# Workflow record: longitudinal speed of sound of HfCo2Si2 (I4/mmm) controlled by pressure

At which pressure would the longitudinal speed of sound of HfCo2Si2 (I4/mmm) come to 6.468 km/s, within 0.010 km/s? This was determined by PBEsol calculations in VASP 6.6.1. Only the settings 0, 2, 4 and 6 GPa were available for the runs.

The first run, at 0 GPa, gave 6.308 km/s.

The first run sat at one end of the range of settings and fell short of the target. With settings left on one side only, 2 GPa was chosen next. It gave 6.394 km/s.

A linear estimate from the last two runs put the target at about 3.7 GPa, so the next run was made at the nearest available setting, 4 GPa. It gave 6.475 km/s.

This was within the tolerance of the target, and the search ended after three runs.